# Al5CoRh4 (P4/m): the pressure that gives a wanted volume per atom

At which pressure does the volume per atom of Al5CoRh4 (P4/m) reach 12.848 Å³, within 0.050 Å³? Calculations with MACE-MPA-0 in MACE 0.3.16 answer this. The calculations are limited to 0, 5, 10 and 20 GPa.

Starting at 0 GPa, we obtain 13.176 Å³.

Because pressure lowers the volume per atom, a result that is too high points to 10 GPa. That run gives 12.611 Å³.

A linear estimate from the last two runs puts the target at about 5.8 GPa, so we run the closest setting, 5 GPa, and get 12.873 Å³.

This lies close enough to the target of 12.848 Å³, and the search is complete after three runs.